We want to find the biaxial strain in the (001) plane that brings the density of ScTiCu2 (P4/mmm) to 6.034 g/cm³, with a tolerance of 0.008 g/cm³, using PBEsol calculations in GPAW. The setting cannot be varied freely here, because results can be obtained at -3.6, -2.4, -1.2 and 0 % and at no other values.

Our first run is made at 0 %, and it gives 5.967 g/cm³.

At this stage the value is too low. It is known that stretching a crystal usually lowers its density, and so the setting −2.4 % should bring the value closer to the target. The run gives 6.092 g/cm³.

A linear estimate from the last two points puts the target at roughly −1.3 %, so the next run is at −1.2 %, the nearest setting we can use. It yields 6.031 g/cm³.

This falls within the tolerance, and with it the search ends after three runs in all.